A surface energy of 0.436 J/m², within 0.040 J/m², is to be found among 12 films that contain tin. Calculations with r2SCAN in the unnamed plane-wave code are carried out for one candidate at a time. Values of the mean nearest-neighbour distance are available from earlier calculations for all candidates and are summarised in the following table.

```
candidate           crystal structure    film  mean nearest-neighbour distance (Å)
SiSn2Pb(010)                   P2_1/m   8.9 Å                                 2.67
GeSn4Te5(100)                      I4  19.7 Å                                 2.91
Si2GeSnC2(100)                  I-4m2   5.2 Å                                 2.01
InSn(10-10)                 NiAs type   4.0 Å                                 2.99
BeCdSn2P4(100)                    I-4   5.7 Å                                 2.29
Si3Sn2Pb3(11-20)                 P3m1   6.6 Å                                 2.67
IrSnSe(001)                    P2_1/c   8.9 Å                                 2.48
Si3SnC2(11-20)                   P3m1   7.0 Å                                 1.95
Ti2ZnSn(110)                     Pmmm   4.7 Å                                 2.73
Si3Ge6SnPb2(10-10)               P31m   6.2 Å                                 2.44
BeAg2SnS4(100)                    I-4   8.4 Å                                 2.21
CoSn2(101)                     I4/mcm   8.2 Å                                 2.59
```

Among films that contain tin, earlier results indicate that the surface energy is mostly lower where the mean nearest-neighbour distance is larger. The candidates are selected with this in mind. The search begins with BeAg2SnS4(100), and its surface energy is found to be 0.818 J/m². The value is too high. The next candidate is therefore IrSnSe(001), whose mean nearest-neighbour distance is larger, at 2.48 Å, and for which 1.048 J/m² is obtained. Against the expectation from the rule of thumb, the value for IrSnSe(001) lies further from the target. It follows that the mean nearest-neighbour distance is not all that matters, and further candidates are examined. A crystal with a larger mean nearest-neighbour distance is needed because the last value is too high. The choice falls on InSn(10-10) (mean nearest-neighbour distance 2.99 Å), which gives 0.459 J/m². The search is concluded with InSn(10-10), whose value of 0.459 J/m² satisfies the target of 0.436 J/m².